The aim was to find the thickness of a film with (0001) faces at which the ionisation energy of TiNiO3 (R-3) reached 5.31 eV, within 0.20 eV. Calculations with PBE in VASP 6.6.1 were used to answer this. Only the settings 4.6, 9.2, 13.8 and 18.4 Å were available for the runs.

The first run, at 4.6 Å, gave 2.30 eV. The first run sat at one end of the range of settings and fell short of the target. With settings left on one side only, 13.8 Å was chosen next. It gave 6.87 eV. Since the target fell between the values at 4.6 Å and 13.8 Å, 9.2 Å was chosen next. It gave 5.33 eV. The tolerance was met at this point, and the search ended.